To find the biaxial strain in the (0001) plane giving Li2TaNbO6 (R3) a minimum direct gap of 3.38 eV (tolerance 0.01 eV), a series of LDA calculations was carried out in SIESTA 5.4.2. Results can only be obtained for -1.6, -0.8, 0, +0.8 and +1.6 %.

Starting at 0 %, the result is 3.44 eV. Too high, but with only one point the direction is unclear. A second run at +0.8 % gives 3.41 eV. A linear estimate from the last two runs puts the target at roughly +1.60 %. The closest setting available is +1.6 %, and it gives 3.38 eV. That is close enough to the target of 3.38 eV, and the search stops after three runs.